The task is to find the biaxial strain in the (001) plane at which the minimum direct gap of TaAlO4 (I-4m2) reaches 2.52 eV, within 0.01 eV. This is answered by calculations with PBE in FLEUR MaX-R8.1. The settings for which runs can be made are limited to -3, -2, -1 and 0 %. Values between or beyond these cannot be calculated.

At -2 %, the first calculation yields 2.46 eV.
The result lies below the target, and one run alone does not indicate the direction of change. A second run at 0 % gives 2.57 eV.
A linear estimate from the last two results places the target at about -0.9 %. The closest setting available, -1 %, gives 2.52 eV.
The result agrees with the target of 2.52 eV within the tolerance, so the search is complete after three runs.